The task here is to find the pressure that brings the lattice parameter b of VWN2 (Pmm2) to 2.775 Å, with a tolerance of 0.001 Å. The answer comes from calculations with PBEsol using VASP. Calculations are available only at the following settings: 0, 2.5, 5 and 10 GPa.

Our starting point is 2.5 GPa, which gives 2.794 Å. The value so far is too high. Since pressure usually shortens the lattice parameters, the next setting should lie on the side this indicates, so we try 5 GPa. It gives 2.788 Å.

A straight line through the last two runs reaches the target at about 10.4 GPa. The nearest available setting is 10 GPa, which gives 2.775 Å. The result lies within the tolerance, so no further runs are needed.